Adjusting the biaxial strain in the (0001) plane to give Hf3SnO8 (P3m1) a chosen minimum direct gap

Here I looked for the biaxial strain in the (0001) plane that gives Hf3SnO8 (P3m1) a minimum direct gap of 3.95 eV, allowing a deviation of 0.01 eV. All runs used PBE in GPAW. The structures were not relaxed with the same method. That step had been done with LDA beforehand. Keep in mind that we can only run the calculations at -0.8, 0, +0.8 and +1.6 %, so the answer has to be one of those settings.

At 0 %, the starting point, the result is 4.07 eV. That is too high, and one run alone does not tell which way to go, so the second run is at +1.6 %. It gives 3.95 eV. That is close enough to 3.95 eV, so no further runs were needed.